We search 10 crystals of space group Amm2 for a shear modulus of 43.0 GPa, allowing 3.0 GPa. One candidate at a time is calculated with MACE-MPA-0+D3(BJ) in MACE.

Table: formation energy for each candidate, taken from earlier calculations.

| candidate | formation energy (eV/atom) |
|---|---|
| Sr2HfTiO6 | −3.491 |
| In4AsP3 | −0.176 |
| Sr2ZrTiO6 | −3.392 |
| CaZn3O4 | −1.890 |
| Ba3HfTi2O9 | −3.417 |
| K2PtI3Br | −1.200 |
| HfTiAl4O10 | −3.298 |
| SrZr2PbO6 | −3.065 |
| RbScHf2O6 | −3.319 |
| K2PtIBr3 | −1.303 |

Earlier results hold a useful trend for crystals of space group Amm2. Their shear moduli mostly fall as their formation energies rise, so a higher formation energy points to a lower shear modulus, and this guides the choice.

1. First comes Ba3HfTi2O9, whose shear modulus is 84.9 GPa.
2. Above the target: the next choice is K2PtIBr3, with a higher formation energy of −1.303 eV/atom, giving 7.2 GPa.
3. A straight line through the last two results puts the target at a formation energy of about −2.277 eV/atom. Of the remaining candidates, CaZn3O4 comes nearest, at −1.890 eV/atom, and gives 22.7 GPa.
4. The value falls short of the target. A crystal with a lower formation energy is next, SrZr2PbO6 with −3.065 eV/atom, and it gives 62.1 GPa.

Outcome of the search: no crystal found. The guiding rule, applied to the data collected, narrows the formation energy of the wanted crystal to the range from −3.065 eV/atom to −1.890 eV/atom. No candidate left untried has a formation energy inside it. Closest so far: SrZr2PbO6, at 62.1 GPa.